The question for NaTlO (P6_3mc) is at which biaxial strain in the (0001) plane its minimum direct gap reaches 1.587 eV, within 0.006 eV. We are answering it with PBEsol+D3(BJ) calculations in GPAW. Before these calculations, we relaxed all structures with PBEsol. Only -0.5, 0, +0.5 and +1 % are open to us as settings for the runs.

The first run, at 0 %, gives 1.574 eV. Since the value is too low and one run can't show the direction, we checked +0.5 % as well, which gives 1.544 eV. The last step took us further from the target, so we tried -0.5 % on the opposite side. The result is 1.606 eV. This search finds no suitable setting. The results for -0.5 % and 0 %, which are neighbours, enclose 1.587 eV without either falling inside the tolerance. 0 % gets closest, with 1.574 eV, and a linear interpolation suggests about -0.20 % would be needed.